### Crystals of space group I4/mmm: selection by density

Which of 13 crystals of space group I4/mmm has a density of 7.86 g/cm³, within 0.40 g/cm³? Candidates are run in turn with PET-OMat-S in UPET 0.3.1.

The mean atomic mass is already known for all candidates and is listed as follows.

\begin{tabular}{lr}
\hline
candidate & mean atomic mass (u) \\
\hline
AuPd3 & 129 \\
Sr2MoO4 & 48 \\
Ta8Co & 167 \\
HfTi6N7 & 40 \\
Mg2ZnP2 & 35 \\
Cd4SnSe5 & 96 \\
CePd2P2 & 83 \\
LaFe2Si2 & 61 \\
SrLaBi & 145 \\
TiAl4Co6Mo & 50 \\
Li5BrCl4 & 26 \\
Ti2NiSi6 & 36 \\
BaRh2B2 & 73 \\
\hline
\end{tabular}

For crystals of space group I4/mmm, earlier results link a higher mean atomic mass to a mostly higher density. The next candidate is chosen on that basis.

Starting with BaRh2B2, the calculated density is 6.78 g/cm³. This is too low, so a crystal with a higher mean atomic mass is next: CePd2P2, with 83 u. It gives 8.08 g/cm³. The value agrees with 7.86 g/cm³ within tolerance, which identifies this crystal as the one being searched for.